Our target is a formation energy of −1.0247 eV/atom, with a tolerance of 0.0400 eV/atom, somewhere among 11 crystals that contain niobium. We calculate the candidates one by one with r2SCAN in the unnamed plane-wave code. The following table gives the mean nearest-neighbour distance for each candidate, as obtained in earlier calculations.

```
candidate,mean nearest-neighbour distance (Å)
NbAlC (R3m),2.09
Nb2VNi (Ama2),2.52
Nb2VWO8 (Cmm2),1.97
Nb2Al3Ir (P6_3/mmc),2.61
NbAl2Co (I-4m2),2.70
NbWMo2 (P2/m),2.75
Nb4CN3 (P3m1),2.20
MgNbPt2 (P4/mmm),2.78
NbRu2 (I4/mmm),2.63
NbAlWC (P-6m2),2.31
Nb3VCN3 (P3m1),2.18
```

Among crystals that contain niobium, a larger mean nearest-neighbour distance has mostly gone with a higher formation energy in earlier results, and the search uses this to choose the next candidate.

We start with Nb2VWO8, which gives −2.6244 eV/atom. Since the value is too low, we pick Nb2Al3Ir, whose mean nearest-neighbour distance is larger at 2.61 Å. The calculation gives −0.7068 eV/atom. Fitting a straight line to the last two results places the target at a mean nearest-neighbour distance of about 2.50 Å. Nb2VNi, at 2.52 Å, is the closest of those left, and its result is −0.0608 eV/atom. Against the rule of thumb, Nb2VNi takes us further from the target. Clearly other factors matter besides the mean nearest-neighbour distance, so the search continues. Since the value is too high, we pick Nb3VCN3, whose mean nearest-neighbour distance is smaller at 2.18 Å. The calculation gives −1.0475 eV/atom. Since this matches −1.0247 eV/atom within the tolerance, the search ends with this crystal.